# Finding the biaxial strain in the (001) plane that gives Co3Ag (Pmmm) a chosen Fermi velocity

The aim is to find the biaxial strain in the (001) plane at which Co3Ag (Pmmm) has a Fermi velocity of 3.612 ×10⁵ m/s, within 0.030 ×10⁵ m/s. The runs use r2SCAN in VASP. The crystal structures had been relaxed with PBEsol before these calculations. Runs can be made at -3, -1.5, 0, +1.5 and +3 % only.

A first calculation at 0 % yields 3.457 ×10⁵ m/s. This lies below the target. To find the direction, a run at -3 % follows. It yields 3.093 ×10⁵ m/s.

The last two runs define a straight line. It meets the target at about +1.3 %. The next run is at +1.5 %, the nearest setting. The result is 3.604 ×10⁵ m/s. This is close enough to the target. The search took three runs in all.